An estimated Vickers hardness of 5.91 GPa, within 0.10 GPa, is sought among 11 crystals that contain phosphorus. The estimated Vickers hardness of each candidate is obtained separately from a PBEsol calculation in the unnamed code. Earlier calculations have already provided the bulk modulus of every candidate, summarised in the table that follows.

```
candidate          bulk modulus (GPa)
Al3SbAsP (Imm2)                  69.1
GaInP2 (P3m1)                    73.2
AlGa2P3 (I-4m2)                  85.6
Al4GaP5 (I-4)                    86.5
Al6Sb3As2P (P3m1)                62.7
Ga7As3P4 (R3)                    78.1
Ga3AsP2 (Imm2)                   79.5
AlGaIn2P4 (Pm)                   75.6
In3SbAsP (Imm2)                  53.6
Ga5Sb3P2 (R3m)                   60.4
In3AsP2 (P-4m2)                  63.0
```

The choice is guided by earlier results for crystals that contain phosphorus, in which the bulk modulus and the estimated Vickers hardness mostly rise together. The crystal Al6Sb3As2P comes first, and its estimated Vickers hardness turns out to be 5.08 GPa. That is too low, so a crystal with a higher bulk modulus is chosen next: Al3SbAsP, whose bulk modulus is 69.1 GPa. It gives 5.53 GPa. The last two results, taken on a straight line, point to a bulk modulus of about 74.5 GPa, so AlGaIn2P4 is chosen, whose bulk modulus of 75.6 GPa is closest among those left. It gives 5.84 GPa. With this the result falls inside the tolerance, which identifies the crystal that was looked for.